Using MACE-MPA-0 in MACE, I calculate the elastic constant C12 of one candidate at a time, looking among 8 crystals that contain magnesium for a value of 12 GPa within 2 GPa. I start from the formation energies of the candidates, which earlier calculations provide:

```
candidate   structure  formation energy (eV/atom)
MgZnS2            R3m                      −1.102
Mg3Zn2CdO6       P3m1                      −2.065
MgZnSe2           R3m                      −0.980
MgZn4SnO6        P3m1                      −1.665
Mg2Co          P6_222                       0.035
Sr4LiMg          I422                      −0.006
MgZn4O5         I-4m2                      −1.805
Mg2ScCuS4       I-42m                      −1.263
```

Within crystals that contain magnesium, earlier results link a higher formation energy to a lower elastic constant C12 in most cases. I let this steer the search.

The search begins with MgZnS2, with an elastic constant C12 of 47 GPa. Above the target, so the next candidate should have a higher formation energy. Sr4LiMg, at −0.006 eV/atom, gives 12 GPa. The result is close enough to 12 GPa. I take this crystal as the answer.